13 crystals of space group P-3m1 are candidates. Goal: density 2.80 g/cm³ within 0.20 g/cm³. The density of each is computed in turn with PBE in VASP. Known mean atomic mass for all candidates:

\begin{tabular}{lr}
\hline
candidate & mean atomic mass (u) \\
\hline
Y2Be2N & 42.0 \\
Be2SeO2 & 25.8 \\
Hf2F3 & 82.8 \\
MgSbP & 59.0 \\
Al3P2 & 28.6 \\
GeSn5Se6 & 95.0 \\
Sn2S3 & 66.7 \\
ZrPd2Se5 & 87.4 \\
YPdF2 & 58.3 \\
Bi2H3 & 84.2 \\
Ca2RuO3 & 38.2 \\
CaAl2Sb2 & 67.5 \\
MgCd2SO2 & 52.2 \\
\hline
\end{tabular}

For crystals of space group P-3m1, earlier results indicate that mean atomic masses and densities mostly rise together. Candidates are chosen accordingly.

First candidate: Hf2F3. Its density is 9.65 g/cm³.

Too high. Next is Be2SeO2, with the lower mean atomic mass of 25.8 u, giving 2.94 g/cm³.

This crystal matches the target of 2.80 g/cm³. The search ends after two runs.